The task is to find, among 10 crystals of space group P3m1, a crystal whose minimum direct gap is 1.324 eV within 0.080 eV. Each candidate is computed in turn with AM05 in ABINIT. For each candidate, the volume per atom from earlier calculations is listed here.

```
candidate  volume per atom (Å³)
HfSiC2                    12.94
InBSbP                    21.50
Mg2TeSe                   30.01
AlInBN3                   10.48
AlBSbP                    19.33
YAlBN3                    11.12
ScAlBN3                   10.10
GaBSbP                    19.01
GaAlN2                    10.99
AlGaBN3                    9.25
```

For crystals of space group P3m1, a larger volume per atom mostly goes with a smaller minimum direct gap, as earlier results show. We use this to choose. We begin with GaAlN2 and obtain 2.850 eV. To bring the result down, the search picks a crystal with a larger volume per atom: AlBSbP (19.33 Å³). It gives 1.144 eV. A straight line through the last two results puts the target at a volume per atom of about 18.45 Å³. Of the remaining candidates, GaBSbP (19.01 Å³) comes nearest and gives 0.856 eV. The value for GaBSbP went the wrong way, which shows that volume per atom alone does not decide the outcome. We go on. As the value falls short of the target, the next candidate should have a smaller volume per atom. This is HfSiC2, at 12.94 Å³, which gives 1.323 eV. That result matches the target of 1.324 eV, and the search stops after four runs.